### AgGaS2 (I-42d): adjusting biaxial strain in the (110) plane to reach a set in-plane stress

Task: find the biaxial strain in the (110) plane at which the in-plane stress of AgGaS2 (I-42d) reaches 0.7 GPa, within 0.2 GPa. Calculations with PET-OMat-S in UPET answer this. At -1.6, -0.8, +0.8 and +1.6 % a run is possible, and at no other setting.

Starting at -0.8 % yields -0.8 GPa.

Current value: too low. It is known that more stretching needs more tensile stress. Accordingly, +0.8 % comes next and gives 0.8 GPa. This lies within the tolerance. Done in two runs.